Finding the pressure that gives Zn3AlInO6 (R3m) a target lattice parameter c

At which pressure does the lattice parameter c of Zn3AlInO6 (R3m) come to 42.06 Å, within 0.05 Å? This was determined from PET-OMat-S calculations in UPET 0.3.1. Only a fixed set of settings can be used for the runs, namely 0, 2.5, 5, 7.5 and 10 GPa.

Starting at 0 GPa, the result is 42.35 Å.

The value so far is too high. Since pressure usually shortens the lattice parameters, the next run uses 2.5 GPa, which gives 42.04 Å. The result is close enough to the target of 42.06 Å, and two runs were needed in total.